The question considered is which share of Pt replaced by Pd brings the volume per atom of CoNiPt2 (Cmmm) to 12.70 Å³, with a tolerance of 0.01 Å³. It is answered by PBEsol calculations in VASP. Calculations are available only at the following settings: 0, 25, 50, 75 and 100 %.

The run at 100 %, the first of the series, gives 12.63 Å³. A value that is too low at the outermost setting leaves only one direction open. This was the outcome of the first run, and the search continued with 50 %, which gave 12.76 Å³. A straight line through the last two runs reaches the target at about 73 %. The nearest available setting is 75 %, which gives 12.70 Å³. As the result falls within the tolerance, the search is complete.